The goal is to find the biaxial strain in the (0001) plane at which the mean nearest-neighbour distance for Hf3Ti2N5 (R-3m) comes to 2.195 Å, within 0.001 Å. I ran MACE-MPA-0 calculations in MACE at several settings. For reference, the setup only allows runs at -2.4, -1.6, -0.8 and 0 %.

First run: 0 %, giving 2.203 Å. As the value is too high and stretching a crystal usually moves its atoms apart, the search shifts to -1.6 %. That run gave 2.188 Å. Drawing a straight line through the last two results puts the target at roughly -0.85 %. The closest available setting, -0.8 %, gives 2.195 Å. That's within the tolerance, so the search is done.

Below is the full list of runs, in the same order as they were carried out.

| strain (%) | mean nearest-neighbour distance (Å) |
|---|---|
| 0 | 2.203 |
| -1.6 | 2.188 |
| -0.8 | 2.195 |